### Searching crystals of two elements for a target maximum zone-centre phonon frequency without LO shift

Which of 9 crystals of two elements has a maximum zone-centre phonon frequency without LO shift of 317.3 cm⁻¹, within 10.0 cm⁻¹? The maximum zone-centre phonon frequency without LO shift is calculated with r2SCAN in the unnamed plane-wave code, one candidate at a time.

For each candidate, the mean nearest-neighbour distance is already available from earlier work. The table lists them.

\begin{tabular}{lrr}
\hline
candidate & structure & mean nearest-neighbour distance (Å) \\
\hline
SiGe3 & P-4m2 & 2.42 \\
ThPb3 & Cu3Au type & 3.46 \\
LaMg & CsCl type & 3.44 \\
BiSb & R3m & 3.00 \\
CuSe & zinc blende & 2.36 \\
TaN & wurtzite & 1.96 \\
TiCu & P4/nmm & 2.58 \\
WSi2 & P6\_222 & 2.56 \\
Nb3Al5 & P4/mmm & 2.80 \\
\hline
\end{tabular}

Earlier results for crystals of two elements show that those with a larger mean nearest-neighbour distance mostly have a lower maximum zone-centre phonon frequency without LO shift. This guides the choice of the next candidate. We start with SiGe3. Its maximum zone-centre phonon frequency without LO shift comes out as 402.6 cm⁻¹. That is above the target, so the next candidate has a larger mean nearest-neighbour distance: TiCu, at 2.58 Å. It gives 312.6 cm⁻¹. The result is within the tolerance. This is the crystal we were searching for.